Identification of a crystal with a given band gap among films that contain mercury

The question addressed was which of 10 films that contain mercury attains a band gap of 2.261 eV, within 0.090 eV. The band gap was calculated successively for single candidates, using PBEsol with VASP 6.6.1. The mean nearest-neighbour distance of each candidate is known from earlier calculations and is listed below.

```
candidate          crystal structure                     film  mean nearest-neighbour distance (Å)
Mg2Cd2HgS5(11-20)                R3m                    4.1 Å                               2.4080
MgHg2Te2S(11-20)                P3m1                    6.7 Å                               2.5962
MgHg2(110)                    I4/mmm                   10.8 Å                               2.9191
Zn2HgTe3(11-20)                 P3m1                    8.8 Å                               2.6244
MgZn2HgS4(11-20)                P3m1                    5.9 Å                               2.3308
LiHg(110)                  CsCl type                    4.6 Å                               2.8733
KHgSe(001)                      C2/m                   14.5 Å                               2.9257
BaHg(110)                  CsCl type                   11.6 Å                               3.4153
La3Cu4Hg2(11-20)                   –   8 Å, Cu at the surface                               2.7292
Ca2MgHg(110)                       –  10 Å, Mg at the surface                               3.1803
```

The selection is guided by earlier results for films that contain mercury, in which a larger mean nearest-neighbour distance mostly went with a smaller band gap.

The calculations began with BaHg(110), whose band gap came out as 0.000 eV. The value falls short of the target. Accordingly, MgHg2Te2S(11-20), whose mean nearest-neighbour distance is smaller at 2.5962 Å, was calculated next and yielded 1.087 eV. A result below the target was obtained, so MgZn2HgS4(11-20) was selected, having a smaller mean nearest-neighbour distance of 2.3308 Å. The calculation gave 2.201 eV. This crystal is therefore the one that was sought, and the search is ended.